Using GPAW 26.7.0 with HSE06@PBE, candidates among 13 crystals that contain antimony are calculated one by one until one has a band gap of 4.8 eV, within 0.1 eV. The crystal structures were relaxed beforehand with PBEsol. The mean atomic mass, already known, is listed for each candidate:

| candidate | structure | mean atomic mass (u) |
|---|---|---|
| K2Al2Sb2O7 | P-3m1 | 37.51 |
| Al2In2SbP3 | Amm2 | 62.29 |
| TaSbO5 | Pmma | 54.67 |
| Li5SbO5 | C2/m | 21.50 |
| CdPbSb4O12 | P-31m | 55.48 |
| K4AgAuSbP | Cm | 76.75 |
| Rb3Sb | Fm-3m | 94.54 |
| Sb2O5 | Cmcm | 46.22 |
| AlSbN2 | Pmc2_1 | 44.19 |
| Sr2GaSbO6 | P4/mcc | 46.27 |
| Al2SbP | P-4m2 | 51.67 |
| Rb3Sb | P6_3/mmc | 94.54 |
| Al2SbAs | P3m1 | 62.66 |

Earlier results for crystals that contain antimony show that those with a higher mean atomic mass mostly have a smaller band gap. This guides the choice.

Starting with Rb3Sb (Fm-3m), the band gap comes out at 1.2 eV. To bring the value up, K2Al2Sb2O7 is chosen (mean atomic mass 37.51 u, lower). Result: 4.5 eV. The result is below target. Next comes Li5SbO5, whose mean atomic mass is lower at 21.50 u, and it gives 4.8 eV. Close enough to 4.8 eV, so this crystal is the answer. Stopped after three runs.